Which of the crystals of space group P4/mmm that contain nickel has the wanted Debye temperature?

Among 13 crystals of space group P4/mmm that contain nickel, the one with a Debye temperature of 405 K is to be found, to within 7 K. The candidates are calculated one at a time in LAMMPS with EAM.

Before the search is started, the mean atomic mass is known for every candidate, as shown below.

```
candidate  mean atomic mass (u)
NiPd                         83
CoNiPt4                     150
FeNi5Pt2                     92
Fe3Ni4Pt                     75
NiPt2W                      158
NiCu6Pt                      79
Fe4CoNi5                     58
FeNiAu2                     127
Co6NiPt                      76
Fe2Co5Ni                     58
Fe3Co4Ni5                    58
Al5Ni                        32
FeCoNiPt                     92
```

For crystals of space group P4/mmm that contain nickel, the mean atomic mass and the Debye temperature have mostly moved in opposite directions in earlier results: a higher mean atomic mass went with a lower Debye temperature. The next candidate is chosen on this basis.

To begin with, the Debye temperature of Fe4CoNi5 is calculated. It is 389 K. This result is too low, so a crystal with a lower mean atomic mass is chosen next: Al5Ni, whose mean atomic mass is 32 u. It gives 402 K. With 402 K, the result for Al5Ni lies within the tolerance, so the search is finished.